The aim of this search is to find the share of La replaced by Y at which the band gap of LaAlO3 (cubic perovskite) reaches 3.16 eV, within 0.02 eV. Each setting is checked by a calculation with LDA in CP2K. Structural relaxation was carried out earlier with PBE, and the relaxed structures served as input for these calculations. Runs are possible only at the following settings: 0, 25, 50, 75 and 100 %.

At 50 %, the starting point, the result is 2.90 eV. This is too low, and a single run does not show which way the setting should move, so a second run follows at 75 %. It gives 2.82 eV. Since the last change moved the value away from the target, the setting is taken to the other side, to 25 %. The result there is 3.04 eV. The last step moved the value in the right direction but not far enough, so the next run goes further, to 0 %, and gives 3.16 eV. This meets the target within the allowed tolerance, and the search ends with four runs in total.